We seek a crystal with an elastic constant C33 of 149 GPa, within 3 GPa, among 9 crystals that contain magnesium. Each candidate is calculated in turn with PBEsol, using SIESTA. Earlier calculations give the formation energy of each candidate. The values are listed below.

| candidate | structure | formation energy (eV/atom) |
|---|---|---|
| MgGeP2 | I-42d | -0.26 |
| MgCdS2 | I-42d | -1.11 |
| MgMnO2 | P3m1 | -2.07 |
| MgZnO2 | P3m1 | -2.14 |
| MgZnSe2 | P4/mmm | -0.86 |
| Mg2ZnCdO4 | P4/mmm | -2.02 |
| Mg3P2 | P-3m1 | -0.63 |
| Ba2Mg | I4/mcm | -0.03 |
| MgCd2SeS2 | P3m1 | -0.87 |

Among crystals that contain magnesium, a higher formation energy mostly goes with a smaller value of the elastic constant C33, according to earlier results. The search uses this relation. The search starts with Ba2Mg, which gives 26 GPa. The result is below the target. Moving to a lower formation energy leads to MgCdS2, whose formation energy is -1.11 eV/atom. The calculation gives 76 GPa. Since the result is too low, a candidate with a lower formation energy is chosen. MgMnO2 has a formation energy of -2.07 eV/atom and gives 148 GPa. It meets the target of 149 GPa within the tolerance. The search ends after three runs.